## Shear strain between [001] and [110] needed to reach a target mean nearest-neighbour distance in Ga3B2N5 (I-4m2)

At which shear strain between [001] and [110] does the mean nearest-neighbour distance of Ga3B2N5 (I-4m2) reach 1.735 Å, within 0.001 Å? This is answered here by calculations with r2SCAN in VASP. For this question, results exist at 0, +1.5, +3 and +4.5 % only.

A first calculation at 0 % yields 1.761 Å. The search began at one boundary of the settings, where the value proved too high. Moving to the only side left, it tries +3 % and finds 1.743 Å.

Drawing a straight line through the last two points gives about +4.3 % for the target. The nearest setting we can use is +4.5 %. It gives 1.735 Å. At +4.5 % the result, 1.735 Å, lies close enough to 1.735 Å, and the search ends after three runs.